Target lattice parameter a of YCI (single layer): scan over share of I replaced by Br

The question was at which share of I replaced by Br the lattice parameter a of YCI (single layer) would come to 3.8364 Å, with a tolerance of 0.0050 Å. Calculations with PBEsol in GPAW were used to answer it. Runs could be carried out only at 0, 25, 50, 75 and 100 %.

At 25 %, the first calculation gave 3.8091 Å. Because the value was too low and one run could not tell the direction, the next run was placed at 0 %. It gave 3.8338 Å. With this result inside the tolerance, the search was complete after two runs.